Among 11 crystals that contain nitrogen, I looked for one with a Young's modulus of 274.3 GPa, within 10.0 GPa, calculating one at a time with SevenNet-l3i5+D3(BJ) in SevenNet.

I have listed the formation energy for every candidate below, as known from earlier calculations.

| candidate | structure | formation energy (eV/atom) |
|---|---|---|
| RbInH8N4 | P4/n | -0.341 |
| YSc5In2N8 | R3m | -1.507 |
| YSc2In3N6 | C2/m | -0.938 |
| Mg2SiGeN4 | Pc | -1.031 |
| Ge3Sn3N8 | Pm | 0.035 |
| AlGa2As3N6 | Cm | -0.244 |
| InBPN | R3m | -0.251 |
| ZnGeN2 | R3m | -0.144 |
| AgCNO | P2_1/m | -0.264 |
| ScInN2 | Imma | -0.956 |
| Sc4GaN5 | R-3m | -1.731 |

For crystals that contain nitrogen, previous results suggest that the formation energy and the Young's modulus mostly move in opposite directions. Candidates with a higher formation energy should therefore have a lower Young's modulus, and I chose on that basis.

Starting with ScInN2, I got a Young's modulus of 244.7 GPa. To bring the value up, I chose Mg2SiGeN4, with a lower formation energy of -1.031 eV/atom, and it gave 230.2 GPa. The result for Mg2SiGeN4 moved away from the target, against the rule of thumb, so the formation energy is clearly not all that counts. To bring the value up, I chose YSc5In2N8, with a lower formation energy of -1.507 eV/atom, and it gave 275.6 GPa. This one fits, and the search ended after three runs.